## Ta3CoS6 (P6_322): lattice parameter c as controlled by share of Ta replaced by Nb

Target: a lattice parameter c of 11.4274 Å ± 0.0020 Å for Ta3CoS6 (P6_322). The setting varied is share of Ta replaced by Nb, and each run is a PBEsol calculation in VASP. The available settings are limited to 0, 16.7, 50, 83.3 and 100 %.

At 100 %, the starting point, the result is 11.4232 Å. An undershoot at the very first run, which used the outermost setting, leaves a single direction open. Moving one step in that direction, to 50 %, gives 11.4546 Å.

The target lies between the results at 50 % and 100 %, so 83.3 %, between the two, is tried next. It gives 11.4277 Å. This is within the tolerance of the target, so the search ends here. An interpolation between the calculated points places exactly 11.4274 Å at about 84.4 %.